# Finding the right effective electron mass among crystals that contain nickel

To find which of 8 crystals that contain nickel has an effective electron mass of 0.906 mₑ within 0.060 mₑ, we run PBEsol calculations in the unnamed plane-wave code, one candidate at a time.

From earlier calculations, we have the following values of band gap for the candidates.

```
candidate       structure  band gap (eV)
HfNiGe       half-Heusler          0.611
NiF2               rutile          1.104
TiNi4SiO8           F-43m          0.773
TiNiGe       half-Heusler          0.671
HfNiSi       half-Heusler          0.733
TiZnNi3SiO8           R3m          0.763
LaNiBi       half-Heusler          0.399
ZrNiGe       half-Heusler          0.724
```

For crystals that contain nickel, a larger band gap has mostly gone along with a larger effective electron mass in earlier results. That trend guides which candidate to try. The first candidate is LaNiBi, with an effective electron mass of 0.461 mₑ. The value falls short, so we move to HfNiGe, with a larger band gap of 0.611 eV, and obtain 0.619 mₑ. Since the result is below the target, the next candidate should have a larger band gap. We pick TiNiGe (0.671 eV), which gives 0.898 mₑ. This is the crystal we were looking for, so the search stops here.